Which of 13 crystals of three elements has a band gap of 1.831 eV, within 0.080 eV? We calculate the band gap one candidate at a time with B3PW91 in PySCF. We relax the crystal structures with PBEsol before these calculations. The table lists the mean atomic mass of each candidate, which is already known.

```
candidate         structure  mean atomic mass (u)
CdPbSe2                P3m1                   119
Al4Sb3As              P-43m                    69
Al2InP3                P3m1                    44
CsBaI3     cubic perovskite                   130
Al3AsP2               I-4m2                    36
CdHgS2                 P3m1                    94
TiPdSn         half-Heusler                    91
GaInN2                 P3m1                    53
InAgSe2               P-4m2                    95
Cu2ICl                P-4m2                    72
Tl3AsSe3                R3m                   132
Hg2TeS                 P3m1                   140
KNa2Bi              Heusler                    74
```

For crystals of three elements, earlier results link a higher mean atomic mass to a smaller band gap in most cases, and we pick candidates accordingly. We begin with InAgSe2 and obtain a band gap of 0.729 eV. Too low, so we pick Al4Sb3As, with a lower mean atomic mass of 69 u, and get 1.866 eV. The search therefore ends with this crystal as the one we are looking for.